Which strain along [111] under uniaxial stress gives MgCdGe (half-Heusler) a volume per atom of 21.03 Å³, to within 0.01 Å³? We find out by calculating with LDA in VASP. The settings we can actually compute are 0, +0.75, +1.5 and +2.25 %, and that is the full list.

We begin with 0 %, which gives 20.97 Å³. Right now we are too low. Here the physics helps: stretching a crystal usually gives it more volume. That points us to +0.75 %, which gives 21.03 Å³. That is within the tolerance, so we stop here after two runs.